**Setting the density of Ni4SiGe3 (Pm) through the pressure**

The task is set for Ni4SiGe3 (Pm). At which pressure does its density come to 7.87 g/cm³, within 0.01 g/cm³? Calculations with PBEsol in GPAW are used to answer this. The runs are limited to 0, 1.5, 3 and 6 GPa.

First, 0 GPa is tried. It gives 7.79 g/cm³.

The present value is too low. The side to search is set by a known relation: pressure raises the density. Accordingly 1.5 GPa is used. It yields 7.86 g/cm³. This lies within the tolerance of the target. The search is finished after two runs.